Selection from crystals of space group Cm by minimum optical phonon frequency

To identify which of 13 crystals of space group Cm reaches a minimum optical phonon frequency of 22.4 cm⁻¹ within 5.0 cm⁻¹, the minimum optical phonon frequency is calculated candidate by candidate with PET-OMat-S as implemented in UPET.

Earlier calculations provide the bulk modulus for each candidate, as summarized below.

```
candidate,bulk modulus (GPa)
GeSn6C,42
Al3In3As4P2,60
Zr5Hf2CN6,236
TaCo3Cu2,170
ZrTi6C2N5,251
Al5Ru3Mo3,163
Si9Ge,84
ZrNb3C2,178
Si8GeSn3,54
Ni3Au2Sn2,115
AlGa6Sb7,46
WMo6C7,350
Ge6Te5Se,29
```

Earlier results indicate that, within crystals of space group Cm, the minimum optical phonon frequency mostly rises with the bulk modulus: those with a higher bulk modulus have a higher minimum optical phonon frequency. The search was directed on this basis.

The first candidate is TaCo3Cu2, for which a minimum optical phonon frequency of 85.6 cm⁻¹ is obtained. To lower the result, a crystal with a lower bulk modulus is selected: GeSn6C (42 GPa). Its calculation yields 23.8 cm⁻¹. This crystal is therefore the one that was sought, and the search was concluded after two runs.